**Selecting one of the crystals that contain iridium by its volume per atom**

Which of 13 crystals that contain iridium has a volume per atom of 10.99 Å³, within 0.20 Å³? To answer this, we calculate the volume per atom of one candidate after another with PBE in Quantum ESPRESSO 7.5.

The mean atomic mass of each candidate is already known and is listed below.

| candidate | structure | mean atomic mass (u) |
|---|---|---|
| Co2NiIr | R-3m | 92.19 |
| La2AgIrSb2 | R3m | 136.91 |
| PtIrMo6 | Pm-3 | 120.38 |
| CrCoIrPb | F-43m | 127.59 |
| CoIr3 | Cu3Au type | 158.90 |
| Ir2RuWO8 | Pmmm | 66.45 |
| Mn3IrN | Pm-3m | 74.21 |
| IrRu3O8 | P2/m | 51.95 |
| Fe5Rh4Ir | P4/m | 88.31 |
| In6IrGe2O8 | Fm-3m | 67.91 |
| Mn2FeIr | Heusler | 89.49 |
| Cu2IrOsO6 | R-3 | 60.55 |
| CdIr3N | Pm-3m | 140.62 |

Earlier results for crystals that contain iridium show that those with a higher mean atomic mass mostly have a larger volume per atom as well. This guides the choice of the next candidate.

The first calculation, for Mn2FeIr, yields a volume per atom of 12.65 Å³. The value lies above the target, which points to a crystal with a lower mean atomic mass. For Mn3IrN, with 74.21 u, the result is 11.88 Å³. The last two results suggest, on a straight line, a mean atomic mass of about 56.55 u. We therefore calculate Cu2IrOsO6, whose mean atomic mass of 60.55 u is the closest remaining, and obtain 10.63 Å³. A straight line through the last two results puts the target at a mean atomic mass of about 64.48 u. Of the remaining candidates, Ir2RuWO8 comes nearest (66.45 u), and it gives 10.98 Å³. The result matches the target of 10.99 Å³ within the tolerance, so this is the crystal we were looking for.